The question was which strain along [0001] under uniaxial stress brings the minimum optical phonon frequency of B2PN (P3m1) to 278.9 cm⁻¹, give or take 0.6 cm⁻¹. I answered it with PBEsol runs in VASP 6.6.1. We can only run it at 0, +1, +2 and +3 %.

At 0 %, the result was 266.1 cm⁻¹. The first run used a setting at one end of the range, and its value was too low. So only settings on one side are left. Next I tried +1 %. It gives 271.1 cm⁻¹. A straight line through the last two runs reaches the target at about +2.6 %. The nearest available setting is +3 %. It gave 278.5 cm⁻¹. This lies within the tolerance of the target. The search took three runs.